Tuning the mean nearest-neighbour distance of FeNi3 (Cu3Au type) by share of Ni replaced by Pt

Using PET-OMat-S in UPET 0.3.1, we search for the share of Ni replaced by Pt that gives FeNi3 (Cu3Au type) a mean nearest-neighbour distance of 2.7646 Å, within 0.0100 Å. Only the settings 0, 33.3, 66.7, 83.3 and 100 % were available for the calculations.

Our first run is at 66.7 %, and it comes out at 2.6364 Å. The value is below the target. With only one run we cannot tell which direction helps, so we try 0 % as well, which gives 2.4968 Å. The last step went the wrong way, so we go to the other side, to 100 %. It gives 2.7624 Å. That is close enough to the target of 2.7646 Å, and the search stops after three runs.